Biaxial strain in the (0001) plane as a control on the mean nearest-neighbour distance of Ga6AsP5 (P3m1)

The aim is to find the biaxial strain in the (0001) plane at which Ga6AsP5 (P3m1) attains a mean nearest-neighbour distance of 2.382 Å, to within 0.001 Å. Calculations with PBE+D3 in GPAW 26.7.0 provide the answer. We restrict the runs to -1, 0, +1 and +2 %, and no intermediate settings are computed.

The first run, at 0 %, gives 2.396 Å. The current result is too high, and stretching a crystal usually moves its atoms apart. The next run therefore uses -1 % and yields 2.382 Å. The value now falls within the tolerance, which ends the search after two runs.